Tuning the density of InAg3 (Cu3Au type) through the pressure

We now ask at which pressure the density of InAg3 (Cu3Au type) reaches 11.139 g/cm³, to within 0.070 g/cm³, and we answer this with calculations using PBEsol in GPAW 26.7.0. The calculations, however, can be carried out only at 0, 5, 10, 15 and 20 GPa, so any answer has to come from among these settings.

Our first run is made at 0 GPa and returns 10.291 g/cm³.

So far the result is too low. Physics tells us that pressure raises the density, and following that hint we move to 5 GPa, where the value comes out at 10.739 g/cm³.

If we draw a straight line through the last two results, it meets the target at roughly 9.5 GPa. We therefore run at 10 GPa, the closest setting available, and obtain 11.110 g/cm³.

This meets the target of 11.139 g/cm³ within the tolerance, which brings the search to an end.